Target: a basal-plane Drude plasma energy of 4.39 eV (tolerance 0.01 eV) for TaNi2 (I4/mmm), adjusted through the pressure. Method: PBE, VASP. Calculations are available only at 0, 3, 6 and 9 GPa.

The search starts at 0 GPa, with a result of 4.26 eV.

An end setting was used first and its value is too low. Only one side is left to search, and 6 GPa comes next, with 4.34 eV.

A straight line through the last two runs reaches the target at about 9.7 GPa. The nearest available setting is 9 GPa, which gives 4.39 eV.

This value lies within the tolerance of the target, and the search stops here.

The following table lists all runs in chronological order.

```
pressure (GPa)  basal-plane Drude plasma energy (eV)
0                                               4.26
6                                               4.34
9                                               4.39
```